This entry tracks the search for the pressure that brings the lattice parameter b of BiSbSe3 (Cm) to 3.9286 Å, within 0.0060 Å, using PET-OMat-S+D3(BJ) calculations in UPET 0.3.1. Runs exist for 0, 1.5, 3, 4.5 and 6 GPa and for no other settings.

We start at 0 GPa, which gives 3.9924 Å. The value so far is too high. Since pressure usually shortens the lattice parameters, the next setting to try is 1.5 GPa, which gives 3.9591 Å. Going by a straight line through the last two runs, the target should be at about 2.9 GPa. Running at the nearest setting, 3 GPa, gives 3.9296 Å. That counts as a match for the target, and the search ends here after three runs.